This study searches 13 films that contain titanium for a density of states near the Fermi level of 0.43 states/eV per atom within 0.03 states/eV per atom. Each candidate is evaluated in turn with PBEsol as implemented in GPAW.

The mean nearest-neighbour distance of each candidate, known from earlier calculations, is listed below.

| candidate | crystal structure | film | mean nearest-neighbour distance (Å) |
|---|---|---|---|
| YTi2S4I(101) | P4/mmm | 12.4 Å | 2.4018 |
| TiTa2VC4(010) | C2/m | 7.7 Å | 2.0684 |
| Ti2SiGe(100) | C2/m | 4.4 Å | 2.6097 |
| ZrTi(100) | – | 8 Å, Ti at the surface | 2.8419 |
| TiAl(001) | C2/m | 8.6 Å | 2.7220 |
| TiV2N3(11-20) | – | 8 Å, Ti at the surface | 2.0024 |
| TiGa3(100) | I4/mmm | 7.5 Å | 2.6732 |
| TiVO4(100) | I-4m2 | 5.6 Å | 1.8368 |
| TiVNiGe(100) | Pmn2_1 | 4.2 Å | 2.3799 |
| TiTa2Si3Ge3(001) | C2 | 6.7 Å | 2.5969 |
| TiWO4(001) | P2_1/c | 7.4 Å | 1.8879 |
| TiC(110) | rock salt | 6.1 Å | 2.0233 |
| Ti2C(001) | Fd-3m | 6.4 Å | 2.0663 |

The choice of candidates is guided by the observation, from earlier results for films that contain titanium, that a larger mean nearest-neighbour distance tends to coincide with a higher density of states near the Fermi level.

YTi2S4I(101) is calculated first and gives 0.47 states/eV per atom.

With the value too high, a smaller mean nearest-neighbour distance is sought, and TiVNiGe(100) (2.3799 Å) is selected. It returns 1.20 states/eV per atom.

The result for TiVNiGe(100) moved away from the target, contrary to the rule of thumb, indicating that the mean nearest-neighbour distance alone does not determine the outcome. The search therefore continues. With the value too high, a smaller mean nearest-neighbour distance is sought, and TiVO4(100) (1.8368 Å) is selected. It returns 0.33 states/eV per atom.

Joining the two most recent results with a straight line indicates a mean nearest-neighbour distance of roughly 1.8992 Å. TiWO4(001), at 1.8879 Å, is the closest remaining choice and returns 0.41 states/eV per atom.

This crystal therefore meets the criterion of 0.43 states/eV per atom, and the search concludes after four runs.